Using UPET and PET-OMAD-S, a series of runs was performed on Ga4SnSe7 (Pc) to locate the strain along [001] under uniaxial stress at which its transverse strain equals 0.12 % within 0.02 %. Only the following settings can be computed: -1, -0.5, +0.5 and +1 %.

At -1 %, the initial calculation yields 0.23 %. The result up to this point is too high. Given that a crystal that is stretched in one direction usually shrinks across it, the setting -0.5 % is taken next, and it gives 0.11 %. With 0.11 % at -0.5 %, the target of 0.12 % is met after two runs. An interpolation between the runs places the exact target of 0.12 % near -0.542 %.